**Search for the biaxial strain in the (001) plane at which TiGa3 (I4/mmm) reaches a target Drude plasma energy**

Which biaxial strain in the (001) plane gives TiGa3 (I4/mmm) a Drude plasma energy of 4.639 eV, within 0.005 eV? This is determined with PBEsol in GPAW 26.7.0. The settings open to calculation are -0.5, 0, +0.5 and +1 %, and no others.

A first run at 0 % yields 4.626 eV. The result lies below the target, and a single run gives no direction. The run at +1 % gives 4.537 eV. The result moved away from the target, so −0.5 %, on the other side, is next: 4.651 eV. The search ends without a match. The results for −0.5 % and 0 %, which are neighbours, bracket 4.639 eV, yet both fall outside the tolerance. The closest is −0.5 % at 4.651 eV, and linear interpolation puts the target near −0.26 %.

All runs described above are listed below in the order in which they were made.

| strain (%) | Drude plasma energy (eV) |
|---|---|
| 0 | 4.626 |
| 1 | 4.537 |
| −0.5 | 4.651 |